The question here is at which biaxial strain in the (010) plane the in-plane stress of Al2O3 (Pna2_1) reaches 5.217 GPa, within 1.000 GPa. We answer it with rigid-ion Morse calculations in LAMMPS 22 Jul 2025. Runs can be done at -2.4, -1.2, +1.2 and +2.4 %, but not at any setting in between or beyond.

The first run, at +2.4 %, gives 9.532 GPa.

Physics helps here: more stretching needs more tensile stress. As the current value is too high, we move to -1.2 %. The result is -5.071 GPa.

Drawing a straight line through the last two points puts the target near +1.3 %, so we run at +1.2 %, the closest setting available, and get 4.885 GPa.

That is close enough to the target of 5.217 GPa, so the search ends after three runs.